Screening of films with (010) faces for a chosen ionisation energy

Which of 14 films with (010) faces has an ionisation energy of 8.00 eV, within 0.20 eV? We calculate ionisation energy for one candidate at a time, at the r2SCAN level with the unnamed code. Previously calculated values of the mean nearest-neighbour distance for all candidates are collected in the table that follows.

```
candidate       crystal structure                    film  mean nearest-neighbour distance (Å)
Al2GaAsP2(010)               Imm2                   3.9 Å                               2.3051
Ga2HgSe2(010)                   –  9 Å, Se at the surface                               2.5688
TiZnO3(010)                Pna2_1                   5.1 Å                               1.8489
NiWO4(010)                   P2/c                  16.9 Å                               1.8518
TlAgTe(010)                  Pnma                   9.7 Å                               2.8947
CdGeN2(010)                Pna2_1                  13.7 Å                               1.9293
TiGeO4(010)                  Cmmm                   6.4 Å                               1.8389
Na3Ag2Cl5(010)               Immm                  11.0 Å                               2.7447
Si2N2O(010)                Cmc2_1                   5.5 Å                               1.6261
Al2In2PN3(010)                 Cm                   7.0 Å                               1.9575
Sn2Te5(010)                  C2/m                   4.3 Å                               2.7773
Ba3P4(010)                   Fdd2                  13.8 Å                               2.6490
SrZnO2(010)                  Pnma                   5.0 Å                               2.0014
ZrO2(010)                  P2_1/c                   7.9 Å                               2.0207
```

For films with (010) faces, earlier results show that a larger mean nearest-neighbour distance mostly goes with a lower ionisation energy. This trend guides the choice of the next candidate. The first candidate, Al2GaAsP2(010), gives an ionisation energy of 5.87 eV. A smaller mean nearest-neighbour distance is needed, and TiGeO4(010) (1.8389 Å) is calculated next, returning 8.21 eV. Following a straight line through the last two results points to a mean nearest-neighbour distance of roughly 1.8807 Å. The nearest candidate, NiWO4(010) with 1.8518 Å, gives 7.88 eV. Matching the target of 8.00 eV, this crystal is the one sought, found after three runs.